The band gap of crystals that contain oxygen and the search for a target value

In this section I try to find which of 14 crystals that contain oxygen has a band gap of 3.049 eV to within 0.200 eV, calculating the band gap of one candidate after another with PBE in GPAW. The geometries were not relaxed as part of these calculations, but had been relaxed beforehand with LDA.

The mean atomic mass of every candidate is already known and is listed in the table below.

```
candidate	structure	mean atomic mass (u)
KNO3	Pmmn	20.2
TaRuO4	Cmmm	57.7
NaTaO3	cubic perovskite	50.4
NbWO4	I-4m2	56.8
Ta3VO10	Pm	53.8
Nb2O5	Pmmn	38.0
MgO	rock salt	20.2
Li2O	Pn-3m	10.0
SrNbSO2	P4/mmm	48.9
BaSrZrPbO6	Pmmm	61.9
SiO2	C222_1	20.0
WMoO6	Imma	47.0
CaCdSn2O4	Pm	56.7
AgBiO2	P4mm	87.2
```

Among crystals that contain oxygen, previous results suggest that when the mean atomic mass is higher, the band gap is mostly smaller, so this relation was used to select candidates.

The first candidate is WMoO6, whose band gap comes out as 0.000 eV. The value is below the target, so the search moves to a candidate with a lower mean atomic mass. This is SiO2, whose mean atomic mass is 20.0 u, and it gives 5.767 eV. Drawing a straight line through the last two results, the target would be reached at a mean atomic mass of about 32.7 u, so the nearest remaining candidate, Nb2O5 (38.0 u), was calculated next and gives 2.082 eV. Because the last result is too low, KNO3 was taken next, as its mean atomic mass of 20.2 u is lower, and the calculation gives 3.092 eV. That is within the tolerance, which identifies this crystal as the one being searched for.